The question here is at which biaxial strain in the (001) plane the density of MgAgP (Pnma) reaches 4.977 g/cm³, within 0.010 g/cm³. We answer it with PBE calculations in VASP. The calculations are restricted to the following settings: -1.5, 0, +1.5 and +3 %.

The initial setting is −1.5 %, and it gives 5.169 g/cm³. With the value too high, the choice of the next setting follows from the fact that stretching a crystal usually lowers its density. Accordingly, +1.5 % is tried next, and it yields 5.017 g/cm³. The direction was right and the step too short. A run further on, at +3 %, gives 4.944 g/cm³. The search ends without a setting inside the tolerance. The target of 4.977 g/cm³ falls between the results for +1.5 % and +3 %, which are adjacent among the available settings, yet both miss it. +3 % comes closest, with 4.944 g/cm³. Interpolating linearly between the two gives an estimate of about +2.3 %.